# Which of the titanium-doped crystals that contain carbon has the wanted substitution energy?

Our goal is a substitution energy of -0.636 eV, within 0.050 eV, among 9 titanium-doped crystals that contain carbon. We compute the substitution energy of one candidate after another with PET-MAD-S 1.6 in UPET. The next table collects the distance to the site's neighbours for each candidate, as found in earlier calculations.

| candidate | crystal structure | defect | mean distance to neighbours (Å) |
|---|---|---|---|
| Ta2NbSiC2 | I4mm | Ti-doped, cell of 30 atoms | 2.15 |
| Ta2NbC3 | Immm | Ti-doped, cell of 30 atoms | 2.21 |
| HfC | rock salt | Ti-doped, cell of 32 atoms | 2.27 |
| TaVC2 | R-3m | Ti-doped, cell of 28 atoms | 2.17 |
| TaNbC2 | Cm | Ti-doped, cell of 24 atoms | 2.21 |
| TaC | rock salt | Ti-doped, cell of 54 atoms | 2.21 |
| WMo3C4 | Imm2 | Ti-doped, cell of 32 atoms | 2.23 |
| ZrTaC2 | R-3m | Ti-doped, cell of 28 atoms | 2.24 |
| ZrHfCN | P4/mmm | Ti-doped, cell of 32 atoms | 2.29 |

The choice follows a trend seen in earlier results for titanium-doped crystals that contain carbon. Those with a larger distance to the site's neighbours mostly have a higher substitution energy.

1. First we calculate Ti-doped HfC, which gives a substitution energy of 0.349 eV.
2. The value is too high. Next comes Ti-doped TaVC2, whose distance to the site's neighbours of 2.17 Å is smaller, and it gives -0.802 eV.
3. Since the value lies below the target, we move to a larger distance to the site's neighbours and take Ti-doped TaNbC2, at 2.21 Å. It yields -0.951 eV.
4. Contrary to the rule of thumb, Ti-doped TaNbC2 takes us further from the target. Clearly, the distance to the site's neighbours is not all that counts. We need a higher value, so we choose Ti-doped ZrTaC2, with a larger distance to the site's neighbours of 2.24 Å. Its result is -0.661 eV.

This crystal meets the requirement, and we end the search.